**Finding a crystal with a given transverse speed of sound among crystals that contain cadmium**

Calculations with SevenNet-l3i5+D3(BJ) in SevenNet were used to find, among 11 crystals that contain cadmium, one whose transverse speed of sound is 1.31 km/s, within 0.05 km/s. One candidate was calculated at a time. The candidates are listed below together with their mean atomic mass, known from before.

| candidate | structure | mean atomic mass (u) |
|---|---|---|
| Mg3Cd3Se2S4 | Cm | 58.0 |
| Cd4SiSnO8 | P2/m | 51.7 |
| Mg4ZnCdTe6 | Cm | 86.7 |
| ZnCdSe2 | P3m1 | 83.9 |
| CdS | wurtzite | 72.2 |
| Be3Cd3Se5S | P3m1 | 65.9 |
| MgCd3Te2Se2 | P3m1 | 96.8 |
| Zn3Cd2Te5 | R3m | 105.9 |
| CdTe | wurtzite | 120.0 |
| HfCd4SiO8 | P2/m | 56.0 |
| ScInCdO4 | R3m | 48.0 |

Among crystals that contain cadmium, earlier results indicate that the transverse speed of sound is mostly lower where the mean atomic mass is higher. This served as a guide in the search.

First, Be3Cd3Se5S was calculated, with a result of 1.60 km/s. To bring the result down, ZnCdSe2 was taken next, as its mean atomic mass of 83.9 u is higher. It gave 1.60 km/s. The result exceeded the target, and MgCd3Te2Se2, whose mean atomic mass was 96.8 u, was chosen for its higher mean atomic mass. It gave 1.47 km/s. The last two results, joined by a straight line, reach the target at a mean atomic mass of about 112.7 u. The candidate nearest to this, Zn3Cd2Te5 (105.9 u), gave 1.59 km/s. For Zn3Cd2Te5, the result went the wrong way, which shows that the mean atomic mass does not decide everything. The search was continued from there. To bring the result down, CdTe was taken next, as its mean atomic mass of 120.0 u is higher. It gave 1.34 km/s. With this value the target of 1.31 km/s is reached within the tolerance, and this crystal was taken as the answer after five runs.